**Matching a target density of states near the Fermi level of TiN (rock salt) through adjustment of the thickness of a film with (110) faces**

Calculations with WC in FLEUR are used to find the thickness of a film with (110) faces at which the density of states near the Fermi level of TiN (rock salt) matches 0.485 states/eV per atom, with a tolerance of 0.008 states/eV per atom. Structural relaxation had been carried out beforehand with PBEsol, and the resulting structures were used without further change. Runs were possible at 4.5, 5.9, 7.4 and 8.9 Å only, and the discussion below is confined to these settings.

The search begins at 8.9 Å, where the result is 0.383 states/eV per atom.

An extreme setting was chosen for the first run, and the result falls short of the target. Consequently the search is confined to one side of the range. The next run, at 7.4 Å, returns 0.486 states/eV per atom. As this value is within the tolerance of the target, the search is concluded, having required two runs in total.